**Searching niobium-doped crystals that contain sulfur for a target change in volume per atom**

Among 11 niobium-doped crystals that contain sulfur, we look for a change in volume per atom of 0.4 % within 0.1 %, computing each candidate with PBE+D3(BJ) in VASP.

Earlier calculations give the distance to the site's neighbours for every candidate, as the following table shows.

```
candidate,crystal structure,defect,mean distance to neighbours (Å)
TaMoSe2S2,P-6m2,"Nb-doped, cell of 24 atoms",2.47
ZrPtS4,P3m1,"Nb-doped, cell of 24 atoms",2.48
ZrSn2Se2S4,P3m1,"Nb-doped, cell of 36 atoms",2.56
ZrSnSe3S,Cm,"Nb-doped, cell of 36 atoms",2.57
HfW3S8,P-6m2,"Nb-doped, cell of 36 atoms",2.46
ZrHf3SeS7,Cm,"Nb-doped, cell of 24 atoms",2.50
MoSnS4,P-6m2,"Nb-doped, cell of 24 atoms",2.49
Mo4Te3SeS4,Cm,"Nb-doped, cell of 24 atoms",2.50
Sn2SeS3,Cm,"Nb-doped, cell of 24 atoms",2.50
VW2MoS8,Pmm2,"Nb-doped, cell of 24 atoms",2.43
Hf2Te2SeS,P3m1,"Nb-doped, cell of 36 atoms",2.82
```

Among niobium-doped crystals that contain sulfur, a larger distance to the site's neighbours has mostly gone together with a smaller change in volume per atom in earlier results, and the search makes use of this.

The search opens with Nb-doped VW2MoS8. Its change in volume per atom is 0.9 %.

Since the result is too high, we go to a larger distance to the site's neighbours: Nb-doped TaMoSe2S2, at 2.47 Å, gives −0.1 %.

A straight line through the two latest results points to a distance to the site's neighbours near 2.45 Å. Of the candidates left, Nb-doped HfW3S8 (2.46 Å) fits best. It gives 0.5 %.

With its value inside the tolerance around the target of 0.4 %, this crystal completes the search after three runs.